At which pressure does Si (diamond) reach a lattice parameter a of 5.3753 Å, within 0.0030 Å? We answer this with PBEsol calculations in ABINIT. The available settings are 0, 1, 2 and 3 GPa, and runs are limited to these.

Starting at 0 GPa, the calculation yields 5.4313 Å.

It is known that pressure usually shortens the lattice parameters. As the current value is too high, the search moves to 1 GPa and obtains 5.4124 Å.

A straight line through the last two runs reaches the target at about 3.0 GPa. The nearest available setting is 3 GPa, which gives 5.3770 Å.

The target of 5.3753 Å is thus met within the tolerance after three runs.